The task is to find, among 9 crystals that contain aluminium, a crystal with a band gap of 4.567 eV give or take 0.100 eV. We work through the candidates one by one, using HSE06 in VASP. All calculations start from crystal structures relaxed with PBE.

The table below lists the mean atomic mass of each candidate, which is already known.

| candidate | structure | mean atomic mass (u) |
|---|---|---|
| AlGaIn2O6 | P-6m2 | 42 |
| ZrAl2PbSe6 | I-42m | 83 |
| VZn4AlO8 | P2/m | 33 |
| Al3Sb2N | P3m1 | 56 |
| YAl3P2N2 | Cm | 32 |
| YScAlInN4 | Cm | 41 |
| CrAlO3 | R3c | 25 |
| ScAl2GaN4 | P4mm | 28 |
| AlGa2As3 | P3m1 | 65 |

Among crystals that contain aluminium, a higher mean atomic mass usually goes with a smaller band gap, according to earlier results. This helps us decide which candidate to try next. Our first calculation is for AlGa2As3, with a result of 1.340 eV. We are too low, which points to a crystal with a lower mean atomic mass. With 25 u, CrAlO3 fits, and it gives 4.604 eV. So this crystal is the one we were searching for, and we can stop here.